Calculations with GPAW at the PBE level are used to find the pressure at which NiIrRu2 (P2/m) has a lattice parameter a of 4.52 Å ± 0.01 Å. No runs are provided outside the set 0, 5, 10 and 20 GPa.

A first calculation at 0 GPa gives 4.57 Å.

Value so far: too high. Physically, pressure usually shortens the lattice parameters. The search therefore moves to 10 GPa, with the result 4.52 Å.

The result matches 4.52 Å within the tolerance. The search ends after two runs.